What we set out to find was the biaxial strain in the (001) plane that brought the volume per atom of CdHgTeS (Pmm2) to 30.53 Å³ within 0.02 Å³, using r2SCAN calculations in VASP 6.6.1. Only the settings -1, 0, +1 and +2 % are admissible for the calculations.

The first run, at 0 %, gave 30.37 Å³. At this point the value was too low. We knew that stretching a crystal usually gives it more volume, so we moved to +1 %, which gave 30.52 Å³. So we had hit the target within the tolerance and stopped.